For Ga5InN6 (Pm), I searched for the share of Ga replaced by Al that sets its density to 4.85 g/cm³, within 0.10 g/cm³, using PBE in VASP 6.6.1. The settings available to me were limited to 0, 40, 60, 80 and 100 %.

My first run, at 100 %, gives 4.03 g/cm³. Because I had started at an extreme setting and fallen short, there was only one direction left to go. I moved to 80 % and obtained 4.48 g/cm³. Drawing a straight line through the last two results, I expect the target near 64 %. I ran the closest available setting, 60 %, and got 4.90 g/cm³. This falls within the tolerance, and I stopped there.

Laid out in one place, and in the order in which they were made, the runs look like this.

```
share replaced (%),density (g/cm³)
100,4.03
80,4.48
60,4.90
```